Using SevenNet-0 in SevenNet, we calculate the shear modulus of 11 crystals of space group P4/mmm one at a time until one comes to 72 GPa, within 2 GPa.

We already have the formation energy for each candidate from previous calculations:

```
candidate	formation energy (eV/atom)
BaSrPb2O6	-1.686
Al2NiRh	-0.878
HfNbRu2Mo4	-0.134
CdCo2Si	-0.226
Fe3Co2Pt	-0.092
Zr2Hf2O	-1.040
KSrTi2O6	-2.743
Pb2SeS	-0.549
Sr2TaSnO6	-2.571
Ta3Nb	-0.008
ZrTaC2	-0.763
```

For crystals of space group P4/mmm, previous results suggest that the shear modulus is mostly lower where the formation energy is higher. The choice is guided by this. For the first candidate, Zr2Hf2O, the calculation gives 56 GPa. The value is below the target, so we turn to a crystal with a lower formation energy. For Sr2TaSnO6, at -2.571 eV/atom, the result is 71 GPa. The search is therefore over: this crystal meets the requirement.